### Selecting among crystals of four elements by mean nearest-neighbour distance

Among 13 crystals of four elements, one is sought whose mean nearest-neighbour distance is 2.15 Å, within 0.04 Å. Each candidate is calculated in turn, using AM05 in SIESTA 5.4.2. The candidates and their known values of mean atomic mass are shown below.

\begin{tabular}{lr}
\hline
candidate & mean atomic mass (u) \\
\hline
Ba2CuClO2 (R-3m) & 68 \\
BaSrTi2O6 (Cm) & 42 \\
Mg2ZnCdO4 (Pm) & 36 \\
La6ZnInC2 (P4/mmm) & 104 \\
YSc2Cu3O6 (C2/m) & 39 \\
Zr2TaNbN4 (Cm) & 64 \\
Ta2W2Si7Ge (Imm2) & 83 \\
Li2TiMoO6 (R3) & 25 \\
AlIn3SbP3 (Cm) & 73 \\
CoCuSiGe (Pmc2\_1) & 56 \\
HfTiNbN3 (P3m1) & 60 \\
KSnI2Br (P4/mmm) & 98 \\
TaNb3As2P2 (Pmm2) & 84 \\
\hline
\end{tabular}

Earlier work on crystals of four elements gives a rule. A higher mean atomic mass mostly means a larger mean nearest-neighbour distance. The search follows this rule.

1. The first candidate is Zr2TaNbN4. Its mean nearest-neighbour distance comes out as 2.21 Å.
2. This lies above the target. A crystal with a lower mean atomic mass is tried next: HfTiNbN3, at 60 u. The result is 2.17 Å.

The search ends with HfTiNbN3. Its value, 2.17 Å, lies within the tolerance. It took two runs.